The volume per atom of GaAlP2 (P3m1) depends on the strain along [0001] under uniaxial stress. Target: 20.998 Å³, tolerance 0.010 Å³. Each run is a PBE calculation in the unnamed plane-wave code. The run grid is fixed at -0.5, 0, +0.5 and +1 %. Points between these settings cannot be run.

At 0 %, the first calculation gives 20.887 Å³. Current result: too low. From physics, stretching a crystal usually gives it more volume. So the search moves to +0.5 %. Result: 20.954 Å³. A straight line through the last two runs reaches the target at about +0.83 %. The nearest available setting is +1 %. It gives 21.023 Å³. No available setting hits the target. 20.998 Å³ lies between the results of the adjacent settings +0.5 % and +1 %, and both are outside the tolerance. The nearer one is +1 %, at 21.023 Å³. A linear estimate places the target at about +0.82 %.